### Choosing the biaxial strain in the (001) plane for a target band gap in Al2O3 (C2/m)

The task is to find the biaxial strain in the (001) plane at which the band gap of Al2O3 (C2/m) reaches 4.507 eV, within 0.030 eV. We answer this with PBE calculations in GPAW. Runs can only be done at the following settings: 0, +1.5, +3 and +4.5 %.

The first run, at +4.5 %, gives 3.845 eV. The first run used the setting at one end of the range, and its result was too low. That leaves only the settings on one side, so the next run uses +3 %, which gives 4.092 eV.

Drawing a straight line through the last two results, the target lies near +0.5 %. The nearest available setting, 0 %, gives 4.489 eV. This value is close enough to the target, and we stop after three runs.